Which of 10 crystals that contain titanium has a maximum atomic spin moment of 2.20 μB, within 0.08 μB? We calculate the maximum atomic spin moment for one candidate at a time, using PW91 in FLEUR. The relaxation of the structures was done beforehand, with PBEsol. For each candidate, the density of states near the Fermi level is already known from earlier calculations. The table shows these values.

| candidate | structure | DOS within 0.2 eV of the Fermi level (states/eV per atom) |
|---|---|---|
| TiVCN | P3m1 | 0.8 |
| TiCrN2 | P4/mmm | 0.3 |
| TiMnSi2 | Pmn2_1 | 0.5 |
| CaTiCd4Sb4 | P2/m | 0.4 |
| ZrTi2VN4 | P2/m | 0.4 |
| TiFe2BiO6 | R3 | 0.7 |
| TiAu | CsCl type | 1.3 |
| La2TiFeO6 | P4/mmm | 0.4 |
| TiAu2 | I4/mmm | 0.6 |
| TiVO4 | Cmmm | 0.5 |

The choice was guided by earlier results for crystals that contain titanium. In that group, those with a higher density of states near the Fermi level mostly have a smaller maximum atomic spin moment.

Our first candidate is La2TiFeO6, with a calculated maximum atomic spin moment of 1.33 μB. That value is too low. We move to a lower density of states near the Fermi level and take TiCrN2, whose density of states near the Fermi level is 0.3 states/eV per atom. The result is 2.22 μB. This result is within the tolerance, so the search is over. This is the crystal we wanted.